**Finding the biaxial strain in the (001) plane that gives GeSnO4 (Pnc2) the wanted minimum direct gap**

I need the biaxial strain in the (001) plane at which GeSnO4 (Pnc2) has a minimum direct gap of 1.65 eV, with a tolerance of 0.05 eV. To find it I ran revTPSS calculations in VASP at several settings. Before these calculations, all structures had been relaxed with r2SCAN. Only the following settings can be run: -3, -1.5, 0, +1.5 and +3 %.

At +3 % the result is 0.97 eV. I began at one end of the available settings. The value was too low, so the only settings left to try were on one side, and I continued with +1.5 %. It gave 1.32 eV. The straight line through the last two results meets the target at about +0.1 %. At 0 %, the closest setting, the result is 1.64 eV. This value is acceptable, and I stopped the search.